In this exercise, the band gap of 14 crystals of space group Cm that contain oxygen is calculated one candidate at a time, using HSE06 in VASP 6.6.1, until one comes within 0.2 eV of 4.5 eV. The geometries come from an earlier relaxation with r2SCAN. For every candidate, the mean atomic mass is already known and is given in the following table.

| candidate | mean atomic mass (u) |
|---|---|
| K2TaNbO6 | 44.8 |
| ScGaIn2O6 | 44.0 |
| LaYSc2O6 | 41.4 |
| ScIn3O6 | 48.5 |
| Ta2O5 | 63.1 |
| Pb4TeSO10 | 71.8 |
| ScGa3O6 | 35.0 |
| ZrTi2Pb3O9 | 63.5 |
| HfGa4Si2GeO14 | 36.8 |
| CrW3O12 | 49.7 |
| ScAl3O6 | 22.2 |
| BaSrAs2O6 | 47.1 |
| Zr3Hf3SN6O2 | 63.8 |
| Lu2SiGeO7 | 51.1 |

To guide the choice, we rely on earlier results for crystals of space group Cm that contain oxygen: where the mean atomic mass is higher, the band gap is mostly smaller.

The search begins with Lu2SiGeO7, for which the result is 6.1 eV. Too high. A higher mean atomic mass should help, so Zr3Hf3SN6O2 is next, with a mean atomic mass of 63.8 u. It gives 2.3 eV. The value lies below the target, and the next choice is therefore Ta2O5, with a lower mean atomic mass of 63.1 u. Its result is 4.6 eV. That is within the tolerance, so the search ends here after three runs.